Matching a target elastic constant C13 within crystals that contain zinc

This brief looks among 12 crystals that contain zinc for one with an elastic constant C13 of 105.76 GPa, with a tolerance of 3.00 GPa. Runs use PET-OMat-S in UPET, one candidate at a time.

I start from the volumes per atom of the candidates, which earlier calculations provide:

```
candidate,volume per atom (Å³)
Zn3CdO4 (P-4m2),13.430
Mg5Zn3Se7S (R3m),25.186
Zn4CdFeAu2 (R-3m),15.910
Zn8TeSe7 (R3m),24.348
MgZnSe2 (P3m1),25.312
MgZn2Cd2S5 (R3m),23.099
LaZnAuSb2 (P3m1),28.490
Zn3Te2S (P3m1),26.360
ZnGeAsP (R3m),22.290
MgZn2SeS2 (P3m1),22.312
Zn2AlPt3 (P4/mmm),14.646
MgZn2SeS2 (I-4m2),22.293
```

For crystals that contain zinc, earlier results show volume per atom and elastic constant C13 mostly moving in opposite directions: a larger volume per atom usually means a lower elastic constant C13. I pick candidates accordingly.

My first run is for MgZn2SeS2 (I-4m2). The elastic constant C13 is 48.30 GPa.

Since the value falls short, I move to a smaller volume per atom and choose Zn4CdFeAu2 (15.910 Å³). The result is 66.81 GPa.

That is too low, so I turn to a crystal with a smaller volume per atom: Zn3CdO4, at 13.430 Å³. It gives 107.24 GPa.

This crystal fits the requirement. Search complete.